Finding the biaxial strain in the (0001) plane that gives Ge3Sn3N8 (R3) a target volume per atom

At which biaxial strain in the (0001) plane does the volume per atom of Ge3Sn3N8 (R3) come to 12.88 Å³, within 0.02 Å³? This was determined from PBEsol calculations in VASP 6.6.1. Apart from -2.4, -1.6, -0.8 and 0 %, no settings are accessible to the runs.

Starting at −1.6 %, the result is 12.71 Å³. The value so far is too low. Since stretching a crystal usually gives it more volume, the next run uses 0 %, which gives 13.03 Å³.

A straight line through the last two runs reaches the target at about −0.75 %. The nearest available setting is −0.8 %, which gives 12.87 Å³. The target of 12.88 Å³ is thus met within tolerance, and the search stops here.

The table below lists every run mentioned above, in the sequence in which the runs were made.

| strain (%) | volume per atom (Å³) |
|---|---|
| −1.6 | 12.71 |
| 0 | 13.03 |
| −0.8 | 12.87 |